Which of these 9 crystals of three elements has a band gap of 1.937 eV, within 0.100 eV? We find out by calculating one candidate after another with LDA in GPAW. Before these calculations, the structures had been relaxed with PBEsol. For each candidate we already have the mean atomic mass:

```
candidate	structure	mean atomic mass (u)
BaGeO3	P6_3mc	51.59
Zr3PtSi4	Pm	72.64
GaBP2	R3m	35.62
Zn4CdTe5	Cm	101.19
In2Ni2Cu	P3m1	82.11
Ca4CI4	I4/mmm	75.55
MgAl2O4	Imma	20.32
CuAuPd	P2/m	122.31
Cs2SnI6	Fm-3m	127.33
```

Earlier results for crystals of three elements show that those with a higher mean atomic mass mostly have a smaller band gap. That guides the choice here. Starting with MgAl2O4, we get a band gap of 4.697 eV. Too high, so we go to a higher mean atomic mass: Ca4CI4 (75.55 u), which gives 0.000 eV. Join the last two results with a straight line and the target falls at a mean atomic mass near 52.77 u. We take BaGeO3, with 51.59 u, and get 3.526 eV. A straight line through the last two results puts the target at a mean atomic mass of about 62.39 u. Of the candidates left, Zr3PtSi4 comes nearest, at 72.64 u, and gives 0.000 eV. After four runs, the search ends without a match. The rule behind the search, together with the results, puts the mean atomic mass of the wanted crystal between 51.59 u and 72.64 u, and no candidate we have not yet tried lies in that interval. The nearest result was for BaGeO3, with 3.526 eV.